**Which of the crystals of two elements has the wanted band gap**

Problem: which of 14 crystals of two elements has a band gap of 3.78 eV, to within 0.30 eV? We calculate the band gap with r2SCAN0 in VASP, one candidate at a time. The crystal structures had been relaxed with PBE before these calculations. Below is the mean atomic mass of each candidate, known before the search starts.

```
candidate        mean atomic mass (u)
SiO2 (P4_12_12)                  20.0
CuI (wurtzite)                   95.2
CdO (rock salt)                  64.2
BP (wurtzite)                    20.9
SiO2 (Pbcn)                      20.0
TiO2 (Pbcn)                      26.6
CuF (wurtzite)                   41.3
CuCl (wurtzite)                  49.5
V2O5 (Pbam)                      26.0
Si7Ge3 (R3m)                     41.4
RuP2 (Pnnm)                      54.3
ZrO2 (Pca2_1)                    41.1
RuSb2 (Pnnm)                    114.9
SrS (rock salt)                  59.8
```

Earlier results for crystals of two elements show that those with a higher mean atomic mass mostly have a smaller band gap. We use this to decide which candidate to try next.

The first candidate is RuSb2, and its band gap comes out as 1.39 eV.

The result is below target, so CuI, with a lower mean atomic mass of 95.2 u, is next. It gives 3.61 eV.

This is the crystal that meets the target of 3.78 eV, so the search is complete.